Finding the pressure that gives GaAlN2 (P4/mmm) a chosen lattice parameter a

Which pressure gives GaAlN2 (P4/mmm) a lattice parameter a of 2.8821 Å? A result within 0.0040 Å counts as a hit. Runs are made with PET-OMat-S in UPET 0.3.1. The runs are limited to 0, 5, 10 and 20 GPa.

A first run at 10 GPa gives 2.9130 Å. The result so far is too high. We know that pressure usually shortens the lattice parameters. So the next run uses 20 GPa. It gives 2.8809 Å. The tolerance is met. The search took two runs in total. By interpolation between the runs, the value 2.8821 Å lies at about 19.63 GPa.